# Setting the lattice parameter a of SrCaTi2O6 (P4/mmm) by pressure

For SrCaTi2O6 (P4/mmm), the pressure is varied until the lattice parameter a lies within 0.0020 Å of 3.8914 Å. The lattice parameter a at each setting is calculated with PBE in VASP 6.6.1. Runs are available only at 0, 1.5, 3 and 6 GPa.

We begin at 6 GPa and obtain 3.8719 Å. The current value is too low, and pressure usually shortens the lattice parameters. This points to 1.5 GPa as the next setting. It gives 3.9029 Å. From the last two runs, a straight line places the target at roughly 3.2 GPa, so the nearest available setting, 3 GPa, is run next and gives 3.8922 Å. This meets the target of 3.8914 Å within the allowed deviation. No further runs are needed.